### Effect of pressure on the band gap of GaN (zinc blende)

This search finds the pressure that brings the band gap of GaN (zinc blende) to 1.71 eV, with a tolerance of 0.01 eV. All runs were done with PBE in FLEUR. Only the settings 0, 1.5, 3 and 4.5 GPa can be used here, so any value in between has to be judged from these runs.

Run 1 is at 0 GPa and yields 1.56 eV. We began at the edge of the range of settings, and the value fell short. The search can only continue on the remaining side, and the next candidate is 3 GPa, giving 1.66 eV. A linear estimate from the last two runs puts the target near 4.5 GPa. We run at 4.5 GPa, the closest available setting, and get 1.72 eV. This falls inside the tolerance, so no further runs are needed. In total the search took three runs.